Which of 10 crystals that contain rhenium reaches a formation energy of -1.03 eV/atom, within 0.03 eV/atom? Each candidate is calculated in turn with PBE+D3(BJ) in VASP. The volume per atom of each candidate, known from earlier calculations, is listed below.

| candidate | structure | volume per atom (Å³) |
|---|---|---|
| ReMo3TeS7 | Cm | 17.9 |
| TaRe3Te2S6 | P-6m2 | 19.0 |
| Re4Te3SeS4 | Pm | 20.1 |
| ReWTe2Se2 | P3m1 | 21.6 |
| Ta2ReWS8 | Pmm2 | 17.8 |
| ReWMo2Se8 | Pmm2 | 19.7 |
| Ti3ReS8 | P-6m2 | 18.0 |
| ReMoSe2S2 | C2/m | 18.1 |
| NbV2ReS8 | P3m1 | 17.1 |
| Ta2NbReS8 | P3m1 | 18.4 |

The choice is guided by earlier results for crystals that contain rhenium, in which the formation energy is mostly higher where the volume per atom is larger. First, TaRe3Te2S6 is calculated, giving -0.43 eV/atom. Since the result lies above the target, the next candidate should have a smaller volume per atom. The choice is Ta2ReWS8 (17.8 Å³), giving -1.03 eV/atom. With this value inside the tolerance, the search is complete after two runs.